The Young's modulus of InP (zinc blende) is to reach 116.01 GPa, within 2.00 GPa, by a suitable choice of share of In replaced by Al. Calculations with PBEsol in VASP find it. The search is restricted to 0, 25, 50, 75 and 100 %, since no other settings can be run.

Run 1, at 0 %, gives 82.64 GPa.

Too low already at the end setting: this leaves only the settings on one side. Trying 25 % next gives 90.69 GPa.

The last step pointed the right way but stopped short. At 50 %, further on, the result is 98.28 GPa.

The last step went the right way but not far enough, so the next run is at 100 %, further on. It gives 117.07 GPa.

The result meets the target 116.01 GPa within the tolerance, so no further run is needed.

Between the runs, an interpolation puts exactly 116.01 GPa at about 97.2 %.